Goal for Sn4Te3Se (P4/mmm): find the biaxial strain in the (001) plane that gives a volume per atom of 28.21 Å³, to within 0.10 Å³. Runs are done in VASP at the PBEsol level. The available settings are -4.5, -3, -1.5 and 0 %, and no others can be run.

Run 1, at 0 %, yields 29.90 Å³.

So far the value is too high. Known from physics: stretching a crystal usually gives it more volume. Next run uses −3 % and gives 28.20 Å³. This meets the target of 28.21 Å³. Search ends.